For GaB3P2N2 (Pmm2), we search for the pressure that yields a minimum direct gap of 0.747 eV within 0.030 eV, running rVV10 calculations in VASP. We restrict the runs to 0, 2, 4 and 8 GPa, and no intermediate settings are computed.

The first run, at 0 GPa, gives 1.429 eV.

With the first run at the edge of the range and its value too high, every remaining candidate lies on one side. The search turns to 4 GPa and obtains 1.026 eV.

A straight line through the last two runs reaches the target at about 6.8 GPa. The nearest available setting is 8 GPa, and it gives 0.766 eV.

The value now falls within the tolerance, which ends the search after three runs.